# Screening electron affinities of films with (001) faces

The aim is an electron affinity of 0.9 eV, within 0.2 eV, among 15 films with (001) faces. Each candidate gets its own HSE06 calculation in VASP 6.6.1. The geometries used here come from an earlier relaxation with PBE.

Known band gaps of the candidates, taken from earlier calculations:

```json
[
  {"candidate": "MgO(001)", "crystal structure": "rock salt", "film": "8.5 Å", "band gap (eV)": 4.896},
  {"candidate": "Ru2Sb2TeS(001)", "crystal structure": "P2_1", "film": "12.0 Å", "band gap (eV)": 0.154},
  {"candidate": "Ge5S2O8(001)", "crystal structure": "–", "film": "9 Å, S at the surface", "band gap (eV)": 2.722},
  {"candidate": "Zr3Ti3S4O8(001)", "crystal structure": "–", "film": "8 Å, S at the surface", "band gap (eV)": 2.497},
  {"candidate": "Hg2As3I(001)", "crystal structure": "C2/c", "film": "4.2 Å", "band gap (eV)": 1.975},
  {"candidate": "Sc3In2N5(001)", "crystal structure": "–", "film": "11 Å, In at the surface", "band gap (eV)": 1.202},
  {"candidate": "PbS(001)", "crystal structure": "rock salt", "film": "9.0 Å", "band gap (eV)": 1.538},
  {"candidate": "TlI(001)", "crystal structure": "rock salt", "film": "14.2 Å", "band gap (eV)": 3.234},
  {"candidate": "KF(001)", "crystal structure": "–", "film": "8 Å, K at the surface", "band gap (eV)": 6.653},
  {"candidate": "CsI3(001)", "crystal structure": "Pnma", "film": "10.5 Å", "band gap (eV)": 2.836},
  {"candidate": "NaBiO2(001)", "crystal structure": "C2/c", "film": "4.8 Å", "band gap (eV)": 3.484},
  {"candidate": "HfO2(001)", "crystal structure": "I4_1/amd", "film": "7.9 Å", "band gap (eV)": 5.234},
  {"candidate": "HfTiO4(001)", "crystal structure": "P2/c", "film": "7.7 Å", "band gap (eV)": 3.791},
  {"candidate": "Ag2Se(001)", "crystal structure": "P2_12_12_1", "film": "15.4 Å", "band gap (eV)": 0.353},
  {"candidate": "LiCl(001)", "crystal structure": "rock salt", "film": "15.4 Å", "band gap (eV)": 7.058}
]
```

Previous data on films with (001) faces link a larger band gap to a smaller electron affinity in most cases, and that steers which candidate comes next.

First candidate: Ru2Sb2TeS(001), with an electron affinity of 4.1 eV. With the value too high, MgO(001) comes next for its larger band gap of 4.896 eV, and it gives 1.5 eV. The two most recent results, joined by a straight line, point to a band gap of roughly 5.990 eV. KF(001), with 6.653 eV, is the nearest remaining candidate, and its calculation gave 0.9 eV. That matches the target within tolerance, and the search ends with this crystal.